For K2Te (antifluorite), the shear strain between [001] and [110] was sought at which the calculated minimum direct gap equals 4.019 eV within 0.005 eV. All runs used G0W0@PBE in ABINIT 10.8.3. Structural relaxation had been carried out separately with LDA, prior to the calculations reported here. At 0, +2.25, +4.5 and +6.75 %, and at no other setting, runs could be performed.

The search begins at 0 %, where the result is 4.048 eV. Here the opening run sat at a limit of the range and came out too high. The search therefore turns to the remaining side, where +2.25 % gives 4.016 eV.

With this value inside the tolerance, the search is complete. Between the runs, interpolation gives about +2.04 % as the setting for exactly 4.019 eV.